### Finding the strain along [0001] under uniaxial stress at which ScInN2 (P-6m2) reaches a target minimum direct gap

To find the strain along [0001] under uniaxial stress that brings the minimum direct gap of ScInN2 (P-6m2) to 1.583 eV (tolerance 0.006 eV), we ran a series of r2SCANh calculations in VASP 6.6.1. Prior to these calculations, all structures were relaxed with PBEsol. Only the settings 0, +1.2, +2.4 and +3.6 % are accessible in the present set of runs.

The first run, at +2.4 %, gives 1.629 eV.

To establish a direction after this too-high value, we calculated at +1.2 %, obtaining 1.673 eV.

The linear estimate from the last two runs is about +3.7 %. Choosing the nearest setting, +3.6 %, gives 1.584 eV.

No further settings were tried, as this value falls within the tolerance. The search thus required three runs.